The task is to find, among 10 crystals that contain oxygen, a crystal whose shear modulus is 75.1 GPa, within 3.0 GPa. Each candidate is calculated in turn with SevenNet-l3i5 as implemented in SevenNet.

The table below lists the formation energy of the candidates, as obtained in earlier calculations.

| candidate | structure | formation energy (eV/atom) |
|---|---|---|
| AlInO3 | R3c | −2.233 |
| AlAuSb4O12 | P2/m | −1.275 |
| LiTaO3 | R3c | −2.710 |
| Mg3In2O5F2 | I4/mmm | −1.933 |
| Mg4TiSiO8 | P3m1 | −2.772 |
| Ga2InBiO6 | R-3 | −1.535 |
| SrTaNO2 | P4mm | −2.361 |
| TaInS2O2 | Cmmm | −1.332 |
| RbLiTa2O6 | P4/mmm | −2.559 |
| GaBiO4 | P3_121 | −1.000 |

In crystals that contain oxygen, as earlier results show, those with a higher formation energy mostly have a lower shear modulus. The search is directed accordingly. For RbLiTa2O6, the first candidate, the shear modulus comes out as 101.0 GPa. Since the result is too high, the next candidate should have a higher formation energy. We choose Mg3In2O5F2, with −1.933 eV/atom, and obtain 24.3 GPa. A linear estimate from the last two results places the target near a formation energy of −2.348 eV/atom. The closest remaining candidate is SrTaNO2 (−2.361 eV/atom), which yields 75.2 GPa. With 75.2 GPa, SrTaNO2 meets the target, so three runs were needed in total.